We have 11 crystals that contain hafnium and want one with a formation energy of −2.563 eV/atom, give or take 0.100 eV/atom. Each candidate gets its own PBE calculation in VASP 6.6.1. Earlier work has calculated the volume per atom for all candidates. The table lists them.

| candidate | volume per atom (Å³) |
|---|---|
| MgHf (WC type) | 21.90 |
| HfMnIn2Si2 (P-3m1) | 18.53 |
| ZrHfIn2Si2 (P-3m1) | 19.49 |
| HfTa2Si6 (C222) | 15.12 |
| Hf2TiN3 (P-3m1) | 11.03 |
| HfMoO4 (P2_1) | 11.10 |
| HfTiPb2O6 (Amm2) | 13.91 |
| ZrHf3N4 (Imm2) | 11.79 |
| Zr2HfGeO8 (P-4m2) | 11.26 |
| Hf8Al2C3N3 (P-3m1) | 14.16 |
| Hf3TiO8 (Cmmm) | 10.54 |

The search draws on a trend in earlier results for crystals that contain hafnium. Those with a larger volume per atom mostly show a higher formation energy. The search starts with ZrHf3N4. Its formation energy is −1.723 eV/atom. Since the value lies above the target, we choose Hf3TiO8 for its smaller volume per atom, 10.54 Å³. Its result is −3.283 eV/atom. A linear estimate from the last two results points to a volume per atom near 11.12 Å³. The closest candidate left is HfMoO4, at 11.10 Å³, which yields −2.566 eV/atom. The result meets the target of −2.563 eV/atom, so this crystal is the answer.